The formation energy of crystals of space group C2: selection of a crystal with the wanted value

Sought is the crystal among 11 crystals of space group C2 with a formation energy of -1.9371 eV/atom, within 0.0700 eV/atom. The formation energy is calculated one candidate at a time with PBEsol in VASP 6.6.1.

The table below lists the mean nearest-neighbour distance of every candidate, as obtained in earlier calculations.

```
candidate      mean nearest-neighbour distance (Å)
B3SbO6                                       1.437
AlGaCu2Te2Se2                                2.454
InAlN2                                       1.952
Zr2Si3Ge                                     2.662
YSc2In3N6                                    2.271
K2GeSnO4                                     2.053
V2CuBiO7                                     1.789
ZnAu2SiSe2S2                                 2.286
HfSi2GeO8                                    1.662
GaAlN2                                       1.895
AlGa3Cd2S8                                   2.311
```

For crystals of space group C2, earlier calculations indicate that the formation energy is mostly higher where the mean nearest-neighbour distance is larger. Candidates are selected with this in mind.

For InAlN2, the first candidate, the formation energy comes out as -0.5696 eV/atom. Since the value is too high, B3SbO6 is calculated next for its smaller mean nearest-neighbour distance of 1.437 Å. The result is -2.2318 eV/atom. A straight line through the last two results puts the target at a mean nearest-neighbour distance of about 1.528 Å. HfSi2GeO8 comes nearest among those left (1.662 Å) and gives -2.6707 eV/atom. Contrary to the rule of thumb, HfSi2GeO8 lies further from the target, which shows that the mean nearest-neighbour distance alone does not decide. The search goes on. Since the value is too low, GaAlN2 is calculated next for its larger mean nearest-neighbour distance of 1.895 Å. The result is -0.8859 eV/atom. From a straight line through the two latest results, a mean nearest-neighbour distance of about 1.758 Å is expected. Of the remaining crystals, V2CuBiO7 (1.789 Å) is nearest, giving -1.8944 eV/atom. The search among the crystals ends here, since this one fulfils the condition.